To find the pressure at which Zn2GeSnO6 (R3) has a lattice parameter a of 5.11 Å (within 0.01 Å), I ran rigid-ion Morse calculations in LAMMPS. Only 0, 4, 8, 12 and 16 GPa are available as settings for the runs.

The first run, at 8 GPa, gives 5.05 Å. So far the value is too low. The next setting follows from the fact that pressure usually shortens the lattice parameters, which points to 4 GPa. Its result is 5.08 Å.

The straight line through the two most recent points crosses the target at about 0.0 GPa. Running at 0 GPa, the nearest option, gives 5.11 Å. The value is acceptably close to 5.11 Å, so no further runs are needed.